**A search of crystals of space group P3m1 that contain phosphorus for a given elastic constant C44**

Which of 11 crystals of space group P3m1 that contain phosphorus has an elastic constant C44 of 24.6 GPa, within 1.0 GPa? To find out, the elastic constant C44 was calculated for one candidate after another with PET-OMat-S in UPET.

The mean nearest-neighbour distance of each candidate is already known from earlier calculations and is listed in the table below.

```
candidate,mean nearest-neighbour distance (Å)
Sr2PH,2.7213
MnCrSbP,2.4724
Al3In3As5P,2.5067
Al2BAs2P,2.2529
Al3As2P,2.4342
SrMg2AsP,2.7517
AlIn2P2N,2.3009
InB2AsP2,2.1069
In4B4As3PN4,1.8403
Al2In4Sb3P3,2.6009
Ga4In2As3P3,2.4792
```

The choice of candidates was guided by earlier results for crystals of space group P3m1 that contain phosphorus, in which a larger mean nearest-neighbour distance is mostly accompanied by a lower elastic constant C44.

The search started with InB2AsP2, giving an elastic constant C44 of 51.9 GPa. As this is too high, a crystal with a larger mean nearest-neighbour distance was needed, and Al3As2P, at 2.4342 Å, gives 37.1 GPa. A linear estimate based on the last two results suggests a mean nearest-neighbour distance of about 2.7106 Å. Of the remaining crystals, Sr2PH (2.7213 Å) lies nearest to this, and its result is 6.8 GPa. Based on a straight line through the last two results, the mean nearest-neighbour distance needed is about 2.5526 Å. The closest remaining candidate is Al3In3As5P (2.5067 Å), giving 27.3 GPa. The value is above the target, so the next candidate has a larger mean nearest-neighbour distance. This is Al2In4Sb3P3 (2.6009 Å), which gives 24.0 GPa. This lies close enough to the target of 24.6 GPa, so the search ended with this crystal after five runs.